Here we search for one setting. What pressure brings the density of HfTi2Si3 (Cmmm) to 6.93 g/cm³? We accept any result within 0.03 g/cm³. The runs use VASP with PBEsol. We can only run the calculation at a fixed set of settings. These are 0, 4, 8 and 12 GPa.

We start at 0 GPa. The result is 6.57 g/cm³. So far the value is too low. Since pressure raises the density, the search moves to 8 GPa. That run gives 6.93 g/cm³. This is close enough to the target of 6.93 g/cm³. We stop here.